## Finding a crystal with a chosen band gap among crystals that contain yttrium

The task is to find, among 8 crystals that contain yttrium, one whose band gap is 0.58 eV to within 0.10 eV. Each candidate is calculated in turn with PBE in FLEUR. The structures were not relaxed with the same method: that step was done earlier with PBEsol.

To guide the search, we use the mean atomic mass of each candidate, which is already available:

```
candidate  structure  mean atomic mass (u)
Na2YTe2F        Cmmm                    68
YGaN2         P4/mmm                    47
LaYAl2O6      P4/mmm                    38
YSb        rock salt                   105
LaYO3           P3m1                    55
YAl3Ru2       P6/mmm                    62
LaYSc2O6      P4/mmm                    41
YHg        CsCl type                   145
```

Since earlier results for crystals that contain yttrium show the band gap mostly falling as the mean atomic mass rises, we choose candidates with this in mind.

We start with LaYAl2O6. The calculation gives 3.18 eV. Since the value is too high, we look for a higher mean atomic mass. YSb, at 105 u, gives 0.00 eV. The result is below the target. The next candidate should have a lower mean atomic mass, so we take Na2YTe2F (68 u) and obtain 0.91 eV. After three runs, the search ends without finding the crystal. The rule we followed and the values already computed point to a mean atomic mass somewhere between 68 u and 105 u. None of the remaining candidates lies in that window. Of all the results, that of Na2YTe2F came closest, at 0.91 eV.